The task: find which of 13 crystals that contain tin reaches a maximum zone-centre phonon frequency without LO shift of 141.5 cm⁻¹, within 20.0 cm⁻¹, calculating one candidate at a time with rev-vdW-DF2 in Quantum ESPRESSO.

Earlier calculations give the volume per atom of each candidate:

```
candidate	volume per atom (Å³)
SnC (P-6m2)	18.9
SnS2 (CdI2 type)	23.1
SnSe (Pnma)	27.4
AlSnPS (P3m1)	24.4
PtSiSnC (R3m)	15.4
SnPb3O6 (R3)	16.7
Al2CdSnO6 (P-3m1)	11.8
ZnSnO2 (P4mm)	17.3
SnPbBr4 (C2/m)	35.0
SnC (P6_3/mmc)	20.7
GeSn2Se6 (P-31m)	25.4
SnS (P4/nmm)	25.2
GeSnO2 (P4/nmm)	16.0
```

In earlier results for crystals that contain tin, volume per atom and maximum zone-centre phonon frequency without LO shift mostly move in opposite directions, a larger volume per atom coming with lower values of maximum zone-centre phonon frequency without LO shift. The next candidate is chosen accordingly. The first candidate is SnC (P-6m2), with a maximum zone-centre phonon frequency without LO shift of 709.2 cm⁻¹. This is more than the target, which points toward a larger volume per atom. SnPbBr4, with 35.0 Å³, gives 134.0 cm⁻¹. This crystal is the one looked for, found after two runs.